This search asks which biaxial strain in the (001) plane gives Ga3Ni9C (P4/mmm) a volume per atom of 11.08 Å³, within 0.01 Å³. The calculations are done with PET-OMat-S in UPET. Runs can be done at -1.5, -0.75, 0, +0.75 and +1.5 %, but not at any setting in between or beyond.

At +0.75 %, the first result is 11.25 Å³. So far the value is too high. Since stretching a crystal usually gives it more volume, the next setting to try is -0.75 %, which gives 11.14 Å³. A straight line through the last two runs reaches the target at about -1.57 %. The nearest available setting is -1.5 %, which gives 11.08 Å³. This result is close enough, so no further runs are needed.